At which biaxial strain in the (0001) plane does the band gap of YGa3O6 (R3) reach 2.69 eV, within 0.01 eV? PBE calculations in SIESTA answer this. Calculations are available only at the following settings: -3, -2, -1 and 0 %.

The run at 0 % comes first and gives 2.58 eV.

A value that is too low at an extreme setting leaves one direction open. The search moves to -1 %, which gives 2.69 eV.

The value falls inside the tolerance around the target, 2.69 eV, and the search ends.